## GeO2 (P3_121): finding the thickness of a film with (0001) faces that gives the wanted minimum direct gap

Here we look for a thickness of a film with (0001) faces that brings the minimum direct gap of GeO2 (P3_121) to 3.185 eV. The tolerance is 0.020 eV. The runs use PBE in GPAW. The geometry of each crystal was relaxed earlier, using LDA. The calculations can be done at 5.6, 7.5, 9.4 and 11.2 Å. No other settings are available.

The first run, at 5.6 Å, gives 2.339 eV.

Since the first setting was at the end of the list and gave a value that is too low, the remaining settings all lie on one side. We take 7.5 Å. The result is 3.098 eV.

The value moved toward the target, but not all the way. The next setting is 11.2 Å, further on. There we get 3.257 eV.

Between 7.5 Å and 11.2 Å the value crosses the target. We run at 9.4 Å in that range and get 3.195 eV.

That falls within the tolerance. We are done after four runs.